Screening crystals that contain barium for a desired formation energy

This search covers 13 crystals that contain barium. The target is a formation energy of -3.330 eV/atom, within 0.040 eV/atom, calculated with r2SCAN+D3(BJ)-ATM in the unnamed code for one candidate at a time.

The mean atomic mass is already known for each candidate and is listed below.

```
candidate,mean atomic mass (u)
BaZnSO (Cmcm),62.69
Ba3TaNbO8 (R3m),62.60
Ba2ScTaO6 (Fm-3m),59.66
Ba3Ti2SnO9 (Cmmm),51.36
BaCaHf2O6 (I-42m),63.04
BaSrZrHfO6 (P4/nmm),59.07
Ba2TaBiO6 (R-3),76.06
Ba2CuO2F (R-3m),64.87
BaSrO2 (P4/mmm),64.24
BaSrZr2O6 (I-42m),50.34
Ba2NbBiO6 (P4/mmm),67.25
BaSrZrHfO6 (P4_2/mmc),59.07
BaZrO3 (I4/mcm),55.31
```

Earlier results for crystals that contain barium show that those with a higher mean atomic mass mostly have a higher formation energy. This guides the choice of candidates.

Starting with BaZrO3, the result is -3.642 eV/atom. The result falls short of the target, so the search turns to a higher mean atomic mass. With Ba2ScTaO6, whose mean atomic mass is 59.66 u, the value is -3.549 eV/atom. From a straight line through the last two points, a mean atomic mass of about 69.90 u is expected to meet the target. Ba2NbBiO6 comes closest at 67.25 u and gives -2.590 eV/atom. By a linear estimate from the last two results, the target corresponds to a mean atomic mass of about 61.39 u. The nearest remaining candidate is Ba3TaNbO8, at 62.60 u. It gives -3.221 eV/atom. The search ends here without a match. On the results so far and the rule guiding the search, the sought crystal should have a mean atomic mass between 59.66 u and 62.60 u, but none of the untried candidates falls in that range. The nearest result was that of Ba3TaNbO8, at -3.221 eV/atom.